### Determination of the thickness of a film with (110) faces at which CoAu (P4/mmm) attains a target work function

For CoAu (P4/mmm), the thickness of a film with (110) faces giving a work function of 4.87 eV, with a tolerance of 0.01 eV, was searched for. The calculations were carried out at the PBE level using VASP. For this search, computations are limited to the settings 3.9, 5.9, 7.8 and 9.8 Å.

At 9.8 Å, a value of 4.83 eV was obtained in the first run. A value below the target was obtained in the first run, which used a setting at one end of the range. The search is therefore continued on the one remaining side, with 7.8 Å. The result is 4.86 eV. The tolerance is met, and the search is concluded with two runs in total.